Which of 11 tellurium-doped crystals has a maximum gap near the Fermi level of 1.6 eV, within 0.1 eV? To answer this, the maximum gap near the Fermi level is calculated candidate by candidate at the PBEsol level using Quantum ESPRESSO. Earlier calculations provide the distance to the site's neighbours for every candidate, as summarised in the following table.

\begin{tabular}{lrrr}
\hline
candidate & crystal structure & defect & mean distance to neighbours (Å) \\
\hline
Al3SbAs2 & P3m1 & Te-doped, cell of 24 atoms & 2.70 \\
KI & CsCl type & Te-doped, cell of 32 atoms & 3.65 \\
SrBrF & P4/nmm & Te-doped, cell of 24 atoms & 3.46 \\
PbBrF & P4/nmm & Te-doped, cell of 24 atoms & 3.43 \\
TlCl & Cmcm & Te-doped, cell of 24 atoms & 3.21 \\
KCl & rock salt & Te-doped, cell of 32 atoms & 3.31 \\
Cd3SeS2 & P3m1 & Te-doped, cell of 36 atoms & 2.76 \\
Cd6SeS5 & Cm & Te-doped, cell of 24 atoms & 2.76 \\
KBr & CsCl type & Te-doped, cell of 32 atoms & 3.49 \\
RbKSe3 & P1 & Te-doped, cell of 30 atoms & 2.63 \\
B6As & R-3m & Te-doped, cell of 28 atoms & 2.11 \\
\hline
\end{tabular}

In the case of tellurium-doped crystals, earlier work shows that a larger distance to the site's neighbours is largely associated with a larger maximum gap near the Fermi level, and the search is steered accordingly.

For the first candidate, Te-doped Cd6SeS5, the calculated maximum gap near the Fermi level is 0.8 eV. The result is below the target, so Te-doped TlCl, with a larger distance to the site's neighbours of 3.21 Å, is calculated next and gives 1.6 eV. As this matches the target within the tolerance, the crystal sought has been found and the search terminates.